We determine the pressure at which the lattice parameter c of Sc2Ge3Te3Se3 (C2/m) reaches 8.021 Å, within 0.005 Å, using MACE-MPA-0 calculations in MACE. Calculations are available only at 0, 0.5, 1 and 1.5 GPa.

A first run at 0 GPa returns 8.079 Å. It is known that pressure usually shortens the lattice parameters. As the result was too high, the search moved to 0.5 GPa and obtained 8.054 Å.

Drawing a straight line through the last two results gives about 1.16 GPa for the target. At 1 GPa, the nearest setting available, the result is 8.030 Å. The direction was correct but the step too small. The run at 1.5 GPa, beyond the last one, yields 8.006 Å. Between 1 GPa and 1.5 GPa, two adjacent settings, the result passes through 8.021 Å without either run falling within the tolerance. The search thus ends without a match. The nearest result, 8.030 Å, belongs to 1 GPa, and interpolation places the target at about 1.19 GPa.

The following table summarizes all runs in the order in which they were carried out.

```
pressure (GPa)  c (Å)
0               8.079
0.5             8.054
1               8.030
1.5             8.006
```